Calculations with PBEsol, performed in Quantum ESPRESSO 7.5, are used to determine the biaxial strain in the (0001) plane at which SiC (P6_3mc) attains a volume per atom of 10.55 Å³, to within 0.04 Å³. The set of settings at which calculations were possible is limited to -2, -1, 0, +1 and +2 %.

At 0 %, the initial run yields 10.33 Å³. At this stage the result is too low. It is known that stretching a crystal usually gives it more volume, and the search therefore moves to +2 %. This setting gives 10.71 Å³.

On a linear estimate from the last two points, the target should be reached at roughly +1.2 %. At +1 %, the nearest setting available, the calculation gives 10.52 Å³. The result is therefore within the tolerance, and the search concludes.